### Finding the biaxial strain in the (001) plane that gives Pt2SiGe (Pmma) its wanted mean nearest-neighbour distance

Which biaxial strain in the (001) plane gives Pt2SiGe (Pmma) a mean nearest-neighbour distance of 2.52 Å, within 0.01 Å, is the question here, and calculations with PBE in VASP settle it. Only the settings -1.5, 0, +1.5 and +3 % enter the calculations, so the answer must come from among them.

A first run at 0 % returns 2.50 Å. This is too low, and a single run does not show which way to go, so a second run follows at -1.5 %. It gives 2.52 Å. This meets the target of 2.52 Å within the tolerance, so no further runs are needed.